## Searching crystals of three elements for a target elastic constant C13

We search 12 crystals of three elements for one with an elastic constant C13 of 126.47 GPa within 3.00 GPa, calculating the elastic constant C13 with PET-OMat-S in UPET for one candidate at a time.

We collect the volume per atom of the candidates, taken from earlier calculations, in the following table.

```
candidate         volume per atom (Å³)
DyFeCo4 (P-6m2)                   13.9
Co2PI (P-6m2)                     15.9
MgHgSe2 (P-4m2)                   28.8
Al4CuRu (P4/nmm)                  16.5
TiCo8Mo3 (P3m1)                   12.1
Ti7C3N4 (I4mm)                     9.9
NiCu2Ir (P3m1)                    12.5
NaRhGe3 (I4mm)                    19.9
Zr5CN4 (R-3m)                     12.3
Fe2Co3Ni3 (P4mm)                  11.0
Co7Pd2Sn3 (P3m1)                  14.0
Zr6GeBi2 (P-62m)                  22.9
```

We rely on earlier results for crystals of three elements, in which a larger volume per atom mostly accompanies a lower elastic constant C13, to select among the candidates.

The search begins with Co7Pd2Sn3, which yields 103.57 GPa.

This is too low, so we turn to a crystal with a smaller volume per atom: Ti7C3N4, with 9.9 Å³, gives 128.48 GPa.

This crystal therefore matches the target of 126.47 GPa, and the search stops after two runs.